The goal is to find, among 13 crystals of space group R3m that contain tellurium, a crystal whose formation energy is -0.360 eV/atom to within 0.020 eV/atom. The formation energy was computed with PBE+D3 in CP2K 2026.2, candidate by candidate. Here is the volume per atom for each candidate, taken from earlier calculations:

```json
[
  {"candidate": "Ga2TeSe", "volume per atom (Å³)": 28.184},
  {"candidate": "In2TeSe", "volume per atom (Å³)": 33.305},
  {"candidate": "ZnHgTeSe", "volume per atom (Å³)": 29.048},
  {"candidate": "Cd5Hg2TeS6", "volume per atom (Å³)": 26.971},
  {"candidate": "HgPbTe2", "volume per atom (Å³)": 38.516},
  {"candidate": "Zn5Hg2TeS6", "volume per atom (Å³)": 22.546},
  {"candidate": "GaInTe2", "volume per atom (Å³)": 33.765},
  {"candidate": "MgZn3HgTe5", "volume per atom (Å³)": 31.138},
  {"candidate": "BiSb3Te6", "volume per atom (Å³)": 33.495},
  {"candidate": "CdHgTeSe", "volume per atom (Å³)": 32.188},
  {"candidate": "GaInTeSe", "volume per atom (Å³)": 30.650},
  {"candidate": "BiSbTe3", "volume per atom (Å³)": 33.861},
  {"candidate": "Zn4CdTeS4", "volume per atom (Å³)": 22.275}
]
```

The earlier results for crystals of space group R3m that contain tellurium point to a trend: a larger volume per atom mostly goes along with a higher formation energy. That's what guides the choice here.

1. Starting with Ga2TeSe, the calculated formation energy is -0.483 eV/atom.
2. The value falls short, so the search moves to a larger volume per atom. MgZn3HgTe5, with 31.138 Å³, comes out at -0.430 eV/atom.
3. Going by a straight line through the last two results, the target sits at roughly 35.040 Å³ in volume per atom. Next is BiSbTe3 (33.861 Å³), the closest match left, at -0.195 eV/atom.
4. A straight line through the last two results puts the target at a volume per atom of about 31.949 Å³. Of the candidates left, CdHgTeSe is closest (32.188 Å³), and it gives -0.389 eV/atom.
5. A straight-line fit to the last two points suggests a volume per atom of about 32.438 Å³. That makes In2TeSe (33.305 Å³) the best remaining pick, and it comes out at -0.445 eV/atom.
6. In2TeSe went in the opposite direction to what the volume per atom suggested, so the volume per atom is only a rough guide. Since the result is below the target, I picked a crystal with a larger volume per atom, GaInTe2 with 33.765 Å³, and got -0.361 eV/atom.

This one meets the target of -0.360 eV/atom, so the search ends here after six runs.